## Finding the strain along [001] under uniaxial stress that gives BiVO4 (I4_1/amd) its wanted volume per atom

This search asks at which strain along [001] under uniaxial stress BiVO4 (I4_1/amd) reaches a volume per atom of 14.46 Å³, within 0.01 Å³. VASP with r2SCAN supplies the values. Only the settings 0, +0.75, +1.5 and +2.25 % are available for a run, and the search stays within them.

The search begins at 0 %, which gives 14.37 Å³. The current result is too low. Since stretching a crystal usually gives it more volume, the next run moves to +1.5 %, which gives 14.43 Å³. From a straight line through the last two points, the target lies at about +2.25 %. The nearest setting, +2.25 %, gives 14.46 Å³. The result falls within the tolerance, which completes the search.

All runs from the steps above appear in the table below, in the sequence in which they take place.

| strain (%) | volume per atom (Å³) |
|---|---|
| 0 | 14.37 |
| 1.5 | 14.43 |
| 2.25 | 14.46 |